**Finding the right thickness of a film with (010) faces for a chosen density of states near the Fermi level in WMo (Cmmm)**

The question is simple: for which thickness of a film with (010) faces does the density of states near the Fermi level of WMo (Cmmm) come to 0.82 states/eV per atom, within a margin of 0.01 states/eV per atom? Calculations with LDA (VWN) in FLEUR MaX-R8.1 supply the answer. Each structure had first been relaxed with PBEsol, a separate method from that used for the calculations themselves. The calculations can only be run at a fixed set of settings, however: 4.4, 6.7, 8.9 and 11.1 Å.

A first calculation at 4.4 Å comes out at 1.05 states/eV per atom.

The search began at an extreme setting, and the result came out too high. That leaves settings on one side only. Trying 6.7 Å next gives 0.90 states/eV per atom.

That moved in the right direction but fell short, so we go further, to 8.9 Å, and get 0.82 states/eV per atom.

That is within the tolerance, so the search stops here.